The aim was to find the biaxial strain in the (100) plane at which Ba3ZrTi2O9 (Cmm2) attained a density of 5.71 g/cm³ within 0.01 g/cm³. Calculations were performed with PET-OMat-S in UPET 0.3.1. Only the settings -0.8, 0, +0.8 and +1.6 % were available for the calculations.

The search began at 0 %, which gave 5.85 g/cm³. The result was too high, so the next setting was taken on the side indicated by the relation that stretching a crystal usually lowers its density. +1.6 % was then calculated, giving 5.71 g/cm³. This value fell within the tolerance, so the search was concluded after two runs.